For Ca2CdSnCl8 (P4mm), the question was at which pressure its mean nearest-neighbour distance would equal 2.649 Å, within 0.003 Å. It was answered with PBE+D3(BJ) calculations run in VASP. The settings open to the runs were limited to 0, 1.5, 3 and 4.5 GPa.

At 0 GPa, the first result was 2.702 Å. The last value was too high. The next setting, 1.5 GPa, was taken from the side indicated by the fact that pressure usually brings the atoms closer together, and the run gave 2.681 Å. This moved toward the target without reaching it, so the search continued in the same direction to 3 GPa, which gave 2.663 Å. From the last two runs, a linear estimate placed the target near 4.2 GPa. The closest setting that could be used was 4.5 GPa, where the value was 2.647 Å. The result matched the target of 2.649 Å within the tolerance, and no further runs were made.